## Screening crystals of space group C2/c for a target band gap

Of 12 crystals of space group C2/c, which reaches a band gap of 2.4 eV (tolerance 0.2 eV)? Each candidate is calculated in turn with PBEsol in GPAW. Geometries come from an earlier relaxation with PBE.

Each candidate's mean atomic mass is already available:

| candidate | mean atomic mass (u) |
|---|---|
| Ag2PbO2 | 91.0 |
| MgSiO3 | 20.1 |
| Cd2P3Cl | 58.9 |
| Zr2HfCN2 | 66.8 |
| CaAlF5 | 23.2 |
| Pb3TeSe2 | 151.2 |
| Zr2TiSnS8 | 50.5 |
| Nb2O5 | 38.0 |
| ZrTaNbN3 | 67.9 |
| LiAuS2 | 67.0 |
| Li6Hf2O7 | 34.0 |
| KNiS2 | 40.5 |

Among crystals of space group C2/c, those with a higher mean atomic mass have mostly had a smaller band gap in earlier results. The choice follows this trend.

The first candidate, LiAuS2, gives 0.3 eV. A lower mean atomic mass should raise the result. Candidate Li6Hf2O7 (34.0 u) gives 4.3 eV. From a linear estimate the target lies at a mean atomic mass of about 49.7 u. Zr2TiSnS8, with 50.5 u, comes nearest of those left and gives 0.0 eV. Linear estimate from the last two results: mean atomic mass about 41.3 u. Closest remaining candidate KNiS2 (40.5 u) gives 0.0 eV. Since the value is below the target, Nb2O5 follows, with its lower mean atomic mass of 38.0 u. It gives 2.5 eV. The target was 2.4 eV, and this crystal meets it. Search stopped after five runs.